## Targeting a given shear modulus within crystals of space group P-6m2 that contain selenium

To find a crystal with a shear modulus of 27 GPa within 1 GPa among 9 crystals of space group P-6m2 that contain selenium, candidates are calculated one after another with rVV10 in the unnamed code.

Earlier calculations give the formation energy of each candidate, listed in the table below.

```
candidate	formation energy (eV/atom)
NbSbSe4	-0.3226
WMoTe2Se2	-0.2887
W3MoSe8	-0.4933
GaTlSeS	-0.3533
WMoSe4	-0.5269
NbW3Se8	-0.5353
MoTeSe	-0.3588
NbFeTe2Se2	-0.2169
WMoSe2S2	-0.7335
```

Among crystals of space group P-6m2 that contain selenium, a higher formation energy mostly goes with a lower shear modulus, according to earlier results. The search uses this trend to pick the next candidate.

The first candidate is MoTeSe, with a shear modulus of 29 GPa.

This is too high, so a crystal with a higher formation energy is next: NbSbSe4, with -0.3226 eV/atom. It gives 9 GPa.

A straight line through the last two results puts the target at a formation energy of about -0.3552 eV/atom. Of the remaining candidates, GaTlSeS comes nearest with -0.3533 eV/atom and gives 14 GPa.

At this point the search is closed without a result. Its guiding rule and the values obtained so far require formation energy between -0.3588 eV/atom and -0.3533 eV/atom. The untried candidates all lie outside this window. The nearest computed value was MoTeSe's, at 29 GPa.